We search for the pressure that brings the volume per atom of Si2GeO6 (C222) to 14.104 Å³ within 0.090 Å³, using rigid-ion Morse in LAMMPS. Runs are available at 0, 5, 10 and 20 GPa and at no other setting.

A first calculation at 0 GPa gives 14.889 Å³. The value so far is too high. Since pressure lowers the volume per atom, the search moves to 10 GPa, which gives 13.880 Å³.

The target lies between the results at 0 GPa and 10 GPa, so we run at 5 GPa, between them. It gives 14.351 Å³. Settings 5 GPa and 10 GPa are neighbours, and their results enclose the target of 14.104 Å³. Neither result lies within the tolerance, so the search stops without a match. The nearest result belongs to 10 GPa (13.880 Å³), and a straight line between the two reaches 14.104 Å³ at roughly 7.6 GPa.

The following table records all runs of this study in the sequence in which we perform them.

| pressure (GPa) | volume per atom (Å³) |
|---|---|
| 0 | 14.889 |
| 10 | 13.880 |
| 5 | 14.351 |